Which of 14 crystals that contain sulfur has a density of 5.17 g/cm³ within 0.10 g/cm³? Candidates are calculated one at a time with rev-vdW-DF2 in VASP 6.6.1.

Known mean atomic mass for all candidates:

```json
[
  {"candidate": "WMoTe2S2", "structure": "Cm", "mean atomic mass (u)": 100},
  {"candidate": "TiSn3Se4S4", "structure": "P-3m1", "mean atomic mass (u)": 71},
  {"candidate": "Ge4TeSe4S3", "structure": "P3m1", "mean atomic mass (u)": 69},
  {"candidate": "Mn2P2Se3S3", "structure": "R3", "mean atomic mass (u)": 50},
  {"candidate": "AgBiS2", "structure": "P3m1", "mean atomic mass (u)": 95},
  {"candidate": "ZrHfS4", "structure": "P-3m1", "mean atomic mass (u)": 66},
  {"candidate": "SnS", "structure": "rock salt", "mean atomic mass (u)": 75},
  {"candidate": "PdS2", "structure": "Pbca", "mean atomic mass (u)": 57},
  {"candidate": "VW2SnS8", "structure": "Imm2", "mean atomic mass (u)": 66},
  {"candidate": "GeSb2S4", "structure": "R3m", "mean atomic mass (u)": 63},
  {"candidate": "Pt3SeS5", "structure": "P3m1", "mean atomic mass (u)": 92},
  {"candidate": "NbPtS4", "structure": "P2/m", "mean atomic mass (u)": 69},
  {"candidate": "Nb2PdS6", "structure": "C2/m", "mean atomic mass (u)": 54},
  {"candidate": "Sn4SeS3", "structure": "Pm", "mean atomic mass (u)": 81}
]
```

The choice of candidate follows a trend seen in earlier results for crystals that contain sulfur. There, a higher mean atomic mass mostly comes with a higher density.

First run: ZrHfS4, giving 4.97 g/cm³. The last value is too low. Moving to a higher mean atomic mass, the next candidate is Ge4TeSe4S3, with 69 u. It gives 5.15 g/cm³. This crystal meets the target of 5.17 g/cm³ within tolerance. The search ends after two runs.